Finding the biaxial strain in the (100) plane at which Al3BAs4 (Amm2) reaches a given density

We searched for the biaxial strain in the (100) plane that brings the density of Al3BAs4 (Amm2) to 4.02 g/cm³ within 0.01 g/cm³, using GFN1-xTB in tblite 0.8.0. No setting other than -1.5, 0, +1.5 and +3 % can be run.

First result: 4.18 g/cm³, at 0 %. With the value too high and given that stretching a crystal usually lowers its density, the search continues at +1.5 %: 4.10 g/cm³. A straight line through the last two runs reaches the target near +3.0 %. The nearest available setting, +3 %, gives 4.02 g/cm³. That matches 4.02 g/cm³ within tolerance, so the search stops here, after three runs.